## Screening germanium-doped crystals that contain oxygen for a given gap between filled and empty levels

Which of the 13 germanium-doped crystals that contain oxygen has a gap between filled and empty levels within 0.20 eV of 5.18 eV? I calculated the candidates in turn with PBEsol, using Quantum ESPRESSO. For each candidate, the distance to the site's neighbours from earlier calculations is as follows.

| candidate | crystal structure | defect | mean distance to neighbours (Å) |
|---|---|---|---|
| Zn2SiO4 | I-42d | Ge-doped, cell of 28 atoms | 1.76 |
| SiCO4 | P1 | Ge-doped, cell of 24 atoms | 1.75 |
| SnO2 | P4_2/mnm | Ge-doped, cell of 24 atoms | 2.32 |
| BaZrP2O8 | P-3m1 | Ge-doped, cell of 36 atoms | 1.75 |
| CaLi2SiO4 | I-42m | Ge-doped, cell of 32 atoms | 1.76 |
| ScNbSi2O8 | I-4m2 | Ge-doped, cell of 36 atoms | 1.73 |
| MgAlInO4 | Imma | Ge-doped, cell of 28 atoms | 2.04 |
| SiO2 | Fddd | Ge-doped, cell of 36 atoms | 1.73 |
| AlCuO2 | R-3m | Ge-doped, cell of 28 atoms | 1.93 |
| Li2SiO3 | Cmc2_1 | Ge-doped, cell of 36 atoms | 1.77 |
| AlGaO3 | R3c | Ge-doped, cell of 40 atoms | 2.03 |
| GaInCu2O4 | P-3m1 | Ge-doped, cell of 32 atoms | 1.94 |
| CaSiSnO5 | C2/c | Ge-doped, cell of 32 atoms | 1.76 |

For germanium-doped crystals that contain oxygen, previous results indicate that the distance to the site's neighbours and the gap between filled and empty levels tend to move in opposite directions: where the distance to the site's neighbours is larger, the gap between filled and empty levels is mostly smaller. This informs the order of candidates.

1. The first candidate is Ge-doped CaLi2SiO4, with a calculated gap between filled and empty levels of 4.93 eV.
2. Too low, so Ge-doped SiCO4 was next, as its distance to the site's neighbours of 1.75 Å is smaller. The result was 5.15 eV.

This crystal is therefore the one that was sought.